The aim is to find the biaxial strain in its plane that brings the work function of NbSe2 (single layer) to 5.66 eV, to within 0.01 eV. Calculations use r2SCAN in VASP 6.6.1. Only the settings -2.4, -1.2, 0, +1.2 and +2.4 % are available for runs.

First, at -1.2 %: 5.68 eV. The value is above the target. With only one point, the direction is unclear, so we try 0 % and get 5.72 eV. That step went the wrong way, so the next run is at -2.4 %, on the other side. It gives 5.63 eV. Closest to 5.66 eV is -1.2 %, with 5.68 eV, but it still lies outside the tolerance, as does its neighbour in the pair -2.4 % and -1.2 %. The target lies between their results. Drawing a straight line between them, it would be met at about -1.7 %.